**Finding a target effective hole mass among crystals of two elements**

Question: which of these 10 crystals of two elements reaches an effective hole mass of 0.20 mₑ, within 0.04 mₑ? We answer it with LDA in FLEUR MaX-R8.1, one candidate per run. The crystal structures were relaxed beforehand with another method, PBEsol.

The table below shows the band gap for each candidate. These values come from earlier calculations.

```
candidate    structure  band gap (eV)
BN            wurtzite           4.95
KH           rock salt           3.06
ZnSe       zinc blende           1.10
ZnTe          wurtzite           1.12
BP            wurtzite           0.87
CdF2          fluorite           2.77
MgO          rock salt           4.62
BAs           wurtzite           1.07
ZnS        zinc blende           1.96
BaCl2         fluorite           5.27
```

This rule holds for crystals of two elements in earlier results: if the band gap is larger, the effective hole mass is mostly larger too. It guides the search. The search begins with MgO, which gives 0.85 mₑ. The value is above the target. So the next crystal should have a smaller band gap. KH has 3.06 eV, and it gives 1.03 mₑ. The result for KH moved away from the target. This goes against the rule of thumb. So the band gap is not all that counts. We continue the search. To bring the value down, the search turns to ZnSe, which has a smaller band gap of 1.10 eV. Its result is 0.20 mₑ. This is the crystal we were looking for.